## Finding the pressure at which InCuSe2 (I-42d) reaches a target mean nearest-neighbour distance

Calculations with PBEsol in VASP are used to locate the pressure at which InCuSe2 (I-42d) has a mean nearest-neighbour distance of 2.4385 Å, within 0.0020 Å. Calculations are available only at 0, 1, 2, 3 and 4 GPa.

The initial run is made at 0 GPa and gives 2.4518 Å.

It is known that pressure usually brings the atoms closer together. Given a result that is too high, the search continued with 1 GPa, which gave 2.4391 Å.

This lies within the tolerance, and the search ends after two runs.